Among 9 crystals that contain tungsten, one with a formation energy of 0.498 eV/atom is sought. The tolerance is 0.080 eV/atom. Calculations run one by one with VASP and PBEsol. Each candidate has a volume per atom from earlier calculations. These values are collected in the table.

```
candidate  structure  volume per atom (Å³)
VWSi4           C2/m                 12.96
BaMgWMoO8        I-4                 13.65
RuWMoO8           Cm                 13.17
AgW3            P2/m                 15.91
TaW3Si7Ge       Imm2                 13.81
ZnCdW4O10       Amm2                 13.73
CrWPO         P4/nmm                 15.82
LiTiWO5         Amm2                 11.59
WMoO6           Cmm2                 13.96
```

Earlier results for crystals that contain tungsten show a trend. Those with a larger volume per atom mostly have a higher formation energy. This guides the choice of candidate.

The first candidate is LiTiWO5. Its formation energy comes out as -2.509 eV/atom.

This is below the target. The next candidate should have a larger volume per atom. The choice is CrWPO (15.82 Å³), which gives -0.725 eV/atom.

The value is too low. The search moves to a larger volume per atom. For AgW3, with 15.91 Å³, the result is 0.455 eV/atom.

With this result the search is complete after three runs. This crystal is the answer.